At which strain along [001] under uniaxial stress does the band gap of SiO2 (C222_1) come to 6.29 eV, within 0.01 eV? The search answers this with r2SCAN calculations in VASP. Calculations are available only at 0, +1, +2 and +3 %.

The starting point is 0 %. There the value is 6.32 eV.

The first run used an extreme setting. Its value was too high. Only settings on one side remain. The next run uses +1 %. It gives 6.29 eV.

The result matches the target of 6.29 eV within the tolerance. No further run is needed.